So here's the problem: for GaInCuO4 (R3m), what strain along [0001] under uniaxial stress gives a volume per atom of 11.927 Å³, to within 0.005 Å³? We'll work it out with SevenNet-l3i5 calculations in SevenNet. We can only run the calculation at a fixed set of settings, namely -2, -1, 0, +1 and +2 %.

So first we try 0 %. That gives 11.966 Å³.

The current value is too high. It is known that stretching a crystal usually gives it more volume. Following that, the next setting is -2 %, with a result of 11.915 Å³.

The runs at -2 % and 0 % lie on either side of the target. A setting in between, -1 %, gives 11.941 Å³.

The search ends without a match. Settings -2 % and -1 % are neighbours, and the target of 11.927 Å³ lies between their results, but neither result is within the tolerance. The closer of the two is -2 %, at 11.915 Å³. Drawing a straight line between the two results, the target would be reached at about -1.5 %.

For reference, here is every run in the order it was made.

```
strain (%)  volume per atom (Å³)
0                         11.966
-2                        11.915
-1                        11.941
```